At which biaxial strain in the (001) plane does the minimum direct gap of RbAgO (I4/mmm) reach 1.59 eV, within 0.01 eV? Calculations with PBEsol in GPAW 26.7.0 answer this question. Runs are restricted to -1.5, -1, -0.5 and 0 %, and no intermediate settings can be computed.

With the first setting, 0 %, the value is 1.50 eV.

A value that is too low, from a first run at an extreme setting, leaves settings on one side only. Next in line was -1 %, which gave 1.56 eV.

From a linear estimate through the last two runs, the target lies at about -1.50 %. The closest setting, -1.5 %, gives 1.59 eV.

With this, the search is complete after three runs.

Below, the runs appear in the sequence in which they were carried out.

```
strain (%)  minimum direct gap (eV)
0                              1.50
-1                             1.56
-1.5                           1.59
```